To locate the thickness of a film with (110) faces giving a minimum direct gap of 0.454 eV (within 0.020 eV) for CdO (zinc blende), a series of PBE calculations was run in GPAW. The geometries used here were taken from earlier relaxations with r2SCAN. The grid of settings comprised 5.4, 7.2, 9 and 10.8 Å only.

Starting at 9 Å, we obtained 0.521 eV. As the first result lay above the target and its dependence on the setting was not yet known, the next run was made at 5.4 Å. This gave 0.780 eV. As the last step had increased the distance to the target, the next run was made at 10.8 Å instead, with the result 0.448 eV. The value was within the tolerance, and the search was complete after three runs.

The following table summarizes every run carried out for this section, in chronological order.

\begin{tabular}{lr}
\hline
thickness (Å) & minimum direct gap (eV) \\
\hline
9 & 0.521 \\
5.4 & 0.780 \\
10.8 & 0.448 \\
\hline
\end{tabular}